To find which of 9 crystals that contain silicon reaches a band gap of 2.20 eV within 0.10 eV, we ran AM05 calculations in SIESTA, one candidate at a time. The crystal structures had been relaxed with HSE06 before these calculations. Each candidate's mean atomic mass was available before the search:

| candidate | structure | mean atomic mass (u) |
|---|---|---|
| La2MgSiO6 | R-3 | 43 |
| SiC | wurtzite | 20 |
| ZnAg2SiS4 | I-4 | 55 |
| SiGe | wurtzite | 50 |
| Sr3SiO | Pnma | 61 |
| Si6GeC5 | P31m | 25 |
| MgSiO3 | R-3 | 20 |
| Si6Ge5C | P31m | 45 |
| Si2GeC | Cm | 35 |

For crystals that contain silicon, earlier results indicated that the band gap is mostly smaller where the mean atomic mass is higher. The choice was guided by this.

For Si6GeC5, the first candidate, the result was 1.45 eV. Too low. The next candidate, SiC, had a lower mean atomic mass of 20 u and came out at 2.14 eV. The result was within the tolerance, and the search ended with this crystal.